Searching crystals that contain sulfur for a wanted linear thermal expansion coefficient at 300 K

In this part we want to find which of 13 crystals that contain sulfur has a linear thermal expansion coefficient at 300 K of 9.0 ×10⁻⁶/K, within 1.0 ×10⁻⁶/K. The linear thermal expansion coefficient at 300 K is calculated for one candidate at a time with PBEsol in Quantum ESPRESSO.

The table below lists the bulk modulus of each candidate, taken from earlier calculations.

```
candidate        bulk modulus (GPa)
Na7LiS4 (P-43m)                30.6
LaYS2 (P4/mmm)                 95.7
Y2SeS (P4/mmm)                 95.1
Cd2HgS3 (P3m1)                 61.0
Ca4TeS3 (Pm-3m)                53.7
K2Li2SeS (Imma)                28.1
BaS3 (P-42_1m)                 41.1
La2S3 (P-3m1)                  61.6
YPbS2 (P4/mmm)                 74.9
RbLiS (P4/nmm)                 27.1
MgHgS2 (R3m)                   58.4
BaAgSF (P4/nmm)                61.5
TiS (WC type)                 157.3
```

To pick candidates, we used a trend from earlier results for crystals that contain sulfur. There, a higher bulk modulus mostly comes with a smaller linear thermal expansion coefficient at 300 K.

First we calculated BaAgSF: 20.8 ×10⁻⁶/K.

The value is above the target, so we picked Y2SeS, which has a higher bulk modulus (95.1 GPa). Its result is 12.4 ×10⁻⁶/K.

From a straight line through the last two results, the target lies at a bulk modulus of about 108.7 GPa. The nearest candidate left is LaYS2, with 95.7 GPa, giving 10.9 ×10⁻⁶/K.

This is higher than we want, so we went to TiS, whose bulk modulus of 157.3 GPa is higher. We get 7.8 ×10⁻⁶/K.

In the end the search came up empty. To hit 9.0 ×10⁻⁶/K, we would need a crystal whose bulk modulus is between 95.7 GPa and 157.3 GPa, going by the trend in our results and the rule we followed. There is no untried candidate in that range, so we stopped after four runs. The closest value we saw was 7.8 ×10⁻⁶/K, for TiS.